Calculations with BLYP in SIESTA 5.4.2 are used to identify, among 11 crystals that contain oxygen, a crystal with a band gap of 2.87 eV, within 0.10 eV. Candidates are taken one at a time.

The table below lists the formation energy of each candidate as obtained in earlier calculations.

```
candidate                  formation energy (eV/atom)
Mg2CdO3 (Immm)                                -2.3956
ZrHfPb2O6 (P4mm)                              -2.7641
SrLa2O4 (Cmcm)                                -3.4972
CoAgO2 (P6_3mc)                               -0.8432
CoAgO2 (P4/mmm)                               -0.3496
MgTi2O5 (Cmc2_1)                              -3.2288
KTaO3 (R-3)                                   -2.8667
SrCoO2 (P4/mmm)                               -2.0358
W2MoO9 (P-3m1)                                -2.2326
PbZrO3 (cubic perovskite)                     -2.6377
Mn2FeSnO6 (R3)                                -1.5391
```

The choice was guided by a trend found in earlier results for crystals that contain oxygen: where the formation energy is higher, the band gap is mostly smaller.

The search begins with Mn2FeSnO6, which gives 0.00 eV. This result is too low, so a crystal with a lower formation energy is taken next: SrLa2O4, with -3.4972 eV/atom. It gives 2.86 eV. Its value lies within the tolerance, and it is thus the crystal sought.